The band gap of MgO (rock salt) depends on the biaxial strain in the (001) plane. The setting at which it reaches 4.802 eV, within 0.009 eV, is located here by calculations with PBE+D3(BJ) in VASP 6.6.1. Calculations can be performed only at the following settings: -1.5, -1, -0.5 and 0 %.

Starting at -1.5 %, one obtains 4.978 eV.

A value that is too high at the extreme setting used first confines the search to one side. Accordingly, the next run is made at -0.5 % and gives 4.860 eV.

According to a straight line through the last two points, the target lies at about -0.01 %. Of the available settings, 0 % is nearest. It yields 4.801 eV.

The deviation from the target is within the tolerance, and the search ends here.